## Search among films with (11-20) faces for a wanted minimum direct gap

Among 11 films with (11-20) faces, we looked for a crystal with a minimum direct gap of 1.07 eV, within 0.10 eV. Each candidate was calculated separately with HSE06 in VASP 6.6.1. We started from the mean nearest-neighbour distance of the candidates, which earlier calculations had already provided, as given below.

```
candidate         crystal structure    film  mean nearest-neighbour distance (Å)
SrZn2P2(11-20)                P-3m1   8.1 Å                               2.5189
AlInAs2(11-20)                 P3m1   4.1 Å                               2.4486
MgSnPbSe3(11-20)               P3m1   6.2 Å                               2.6448
ZnHgS2(11-20)                   R3m   5.9 Å                               2.3378
Ge2TeSe(11-20)                  R3m   4.1 Å                               2.6212
GaSiO3(11-20)                 P-31m   7.0 Å                               1.7440
Sc2SeC(11-20)                   R3m   5.6 Å                               2.2129
AlCdAsSe(11-20)                 R3m   8.2 Å                               2.4587
AlBN2(11-20)                    R3m   8.5 Å                               1.5893
MgS(11-20)                 wurtzite  18.1 Å                               2.4176
AlBPN(11-20)                   P3m1   7.9 Å                               1.7038
```

For films with (11-20) faces, earlier results had shown that the mean nearest-neighbour distance and the minimum direct gap mostly moved in opposite directions, with a larger mean nearest-neighbour distance giving a smaller minimum direct gap. We relied on this when choosing.

1. The calculation for the first candidate, AlCdAsSe(11-20), gave 2.47 eV.
2. The result was above the target, and we moved to a larger mean nearest-neighbour distance with MgSnPbSe3(11-20) (2.6448 Å), which gave 1.05 eV.

That result matched 1.07 eV within the tolerance, so the search stopped after two runs.